At which biaxial strain in the (111) plane does the minimum optical phonon frequency of C (diamond) reach 1226 cm⁻¹, within 3 cm⁻¹? I ran PET-OMat-S calculations in UPET 0.3.1 to find out. For this check, the available settings are -1, -0.5, +0.5 and +1 %, so the answer has to come from one of those.

First run at -1 %: 1250 cm⁻¹. First run: an extreme setting, and the value is too high. There is nothing further out in that direction, so the search moves the other way. -0.5 % gives 1248 cm⁻¹. The value is closer but not there yet, so +0.5 % is next. It gives 1232 cm⁻¹. Drawing a straight line through the last two results puts the target near +0.88 %. I ran the nearest setting, +1 %, and got 1217 cm⁻¹. No setting hits the target. +0.5 % and +1 % are neighbours and their results bracket 1226 cm⁻¹, yet both fall outside the tolerance. Best of the two is +0.5 % at 1232 cm⁻¹. Interpolating linearly, the target would be reached near +0.70 %.